How the pressure is chosen to give Al6Sb2As3P (P3m1) a wanted volume per atom

A value of the pressure is looked for at which the volume per atom of Al6Sb2As3P (P3m1) lies within 0.10 Å³ of 24.38 Å³. The calculations are done in UPET 0.3.1 with PET-OMat-S. For this question, the settings at which runs can be carried out are 0, 2, 4 and 6 GPa, and no others.

A value of 25.17 Å³ is found in the first run, which is made at 0 GPa. So far the result is too high. It is known that pressure lowers the volume per atom. Accordingly, 4 GPa is tried next, and 23.75 Å³ is obtained. A linear estimate from the last two runs puts the target at about 2.2 GPa. Since the nearest setting that can be used is 2 GPa, the next run is made there. It gives 24.41 Å³. The difference from the target, 24.38 Å³, is now within the tolerance, so the search can be ended.